Finding the right strain along [0001] under uniaxial stress for a chosen maximum zone-centre phonon frequency without LO shift in SiO2 (P6_3/mmc)

We set out to find which strain along [0001] under uniaxial stress gives SiO2 (P6_3/mmc) a maximum zone-centre phonon frequency without LO shift of 1241 cm⁻¹, within 2 cm⁻¹, by calculating with PBEsol in VASP. Only certain settings are open to the calculations here, namely -0.8, 0, +0.8 and +1.6 %.

At 0 %, the starting point, the result is 1245 cm⁻¹. The result lies above the target. To learn which way to move, we need a second point, so the next run is at +1.6 %. It comes out at 1233 cm⁻¹. A straight line through the last two runs reaches the target at about +0.53 %. The nearest available setting is +0.8 %, which gives 1234 cm⁻¹. No setting meets the target of 1241 cm⁻¹. It lies between the values for the adjacent settings 0 % and +0.8 %, and both fall outside the tolerance. 0 % comes closest, with 1245 cm⁻¹. A simple linear interpolation puts the crossing point at around +0.29 %.